## Finding a crystal with a set minimum direct gap among crystals of four elements

Which of 10 crystals of four elements has a minimum direct gap of 1.68 eV, within 0.10 eV? We calculate the minimum direct gap one candidate at a time with MS1 in VASP. All structures used here come from a prior relaxation with HSE06.

The table below gives the known mean atomic mass of every candidate.

```
candidate   structure  mean atomic mass (u)
TiCu2HgS4       I-42m                    63
Mg2Zn2SeS3        R3m                    44
CdCu2SiTe4       Ama2                    97
ZrGe2SnO6      P4/mmm                    45
BaZrAl2O6         R32                    38
Sr2ZrSnO6      P4/mmm                    48
Cd2SiSnP4         I-4                    62
BaHfAl2O6         R32                    47
ZrSnPb2O6      P4/mmm                    72
Zn2Hg2SeS3        R3m                    88
```

The choice is guided by earlier results for crystals of four elements, where a higher mean atomic mass mostly went along with a smaller minimum direct gap.

1. First up is TiCu2HgS4, which gives 0.56 eV.
2. Because the result is too low, ZrGe2SnO6 is calculated next. Its mean atomic mass of 45 u is lower, and it yields 1.84 eV.
3. The linear estimate from the last two results points to a mean atomic mass near 47 u. The nearest remaining crystal is BaHfAl2O6 (47 u), which gives 3.61 eV.
4. With BaHfAl2O6, the value moved the wrong way despite the guide, which shows that the mean atomic mass does not decide everything. We carry on. As the result was above the target, the next candidate needed a higher mean atomic mass. Cd2SiSnP4, with 62 u, gave 1.67 eV.

That matches the target within the tolerance. This crystal is the one we were looking for.